At what thickness of a film with (100) faces does the surface energy of PtRu (Pmn2_1) reach 2.597 J/m², to within 0.006 J/m²? We answer this with calculations using r2SCAN in VASP. We are restricted to the settings 4.1, 5.4, 6.8 and 8.2 Å, since runs are possible at these and at no others.

Starting at 8.2 Å, the result is 2.631 J/m².

The opening run, at an extreme setting, gave too high a value. That leaves settings on a single side. Next is 6.8 Å, with a result of 2.622 J/m².

The direction was correct but the distance too small, so 5.4 Å comes next, giving 2.593 J/m².

The value is now close enough to 2.597 J/m², and no further runs are needed.